# Adjusting pressure to reach a target volume per atom in YRh (CsCl type)

Target for this search: a volume per atom of 18.77 Å³ for YRh (CsCl type), within 0.06 Å³, set by choosing the pressure. The runs are done with r2SCAN in VASP. We can run the calculations at 0, 2, 4 and 8 GPa, and at no other settings.

The search begins at 0 GPa, which gives 19.96 Å³. The value so far is too high. Because pressure lowers the volume per atom, the next run uses 4 GPa, which gives 19.33 Å³. Next, 8 GPa is chosen as the setting nearest to 7.6 GPa, where a straight line through the last two runs meets the target. It gives 18.80 Å³. Here the result falls within the tolerance around the target 18.77 Å³, and the search ends.

Listed here, in the order they were made, are all the runs covered in this report.

| pressure (GPa) | volume per atom (Å³) |
|---|---|
| 0 | 19.96 |
| 4 | 19.33 |
| 8 | 18.80 |